# Screening crystals of space group Imm2 for a chosen mean nearest-neighbour distance

We search 12 crystals of space group Imm2 for a mean nearest-neighbour distance of 2.451 Å, within 0.030 Å, calculating one candidate after another with SevenNet-0 in SevenNet 0.13.0.

Listed below is the known mean atomic mass for each of the candidates.

```
candidate    mean atomic mass (u)
Sr2Ca2As2O                  60.18
ZrHfRe2W2                  168.30
ZrHf2CN2                    81.37
AlIn2Sb2As                  95.84
NiPtW                      145.87
Na2LiAg2F5                  36.37
ScTa2GaO8                   50.38
ZrAl2PbO6                   44.84
Sc2AlGaInN5                 37.15
Si2Ge3Pb                    80.21
Mg2Zn2CdO5                  37.18
Si7Sn3                      55.27
```

We can use what is known for crystals of space group Imm2. In earlier results, those with a higher mean atomic mass mostly had a larger mean nearest-neighbour distance, so that is how we pick.

For NiPtW, the first candidate, the mean nearest-neighbour distance is 2.645 Å. Above the target, so a lower mean atomic mass is next: AlIn2Sb2As with 95.84 u. Result: 2.700 Å. The result for AlIn2Sb2As moved away from the target, against the rule of thumb, so mean atomic mass is not all that counts. We continue. Since that is too high, we choose Sr2Ca2As2O, with a lower mean atomic mass of 60.18 u, and obtain 2.666 Å. That is too high, so the next pick has a lower mean atomic mass: Na2LiAg2F5, at 36.37 u. It gives 2.284 Å. From the last two results, a straight line gives a mean atomic mass of about 46.78 u. Closest among the rest is ZrAl2PbO6 at 44.84 u, which gives 1.982 Å. ZrAl2PbO6 broke the pattern and moved away from the target. Mean atomic mass is only a guide, and we continue the search. Since that is too low, we choose Si7Sn3, with a higher mean atomic mass of 55.27 u, and obtain 2.436 Å. That matches the target 2.451 Å within the tolerance, so this is the crystal we wanted.